Our question is at what thickness of a film with (110) faces the minimum direct gap of InAs (zinc blende) reaches 0.850 eV, allowing a tolerance of 0.010 eV. To answer it, we run calculations with PBEsol in Quantum ESPRESSO. Only 4.3, 6.4, 8.6 and 10.7 Å are available as settings for the runs, and any answer must be chosen from among them.

At 10.7 Å, the starting point of the search, the result is 0.620 eV.
Since the first run sat at the edge of the available settings and its value was too low, all remaining candidates lie on one side. Of these, 6.4 Å comes next, and it gives 0.852 eV.
The result lies within the tolerance, which means the search is finished. Reaching 0.850 eV took two runs.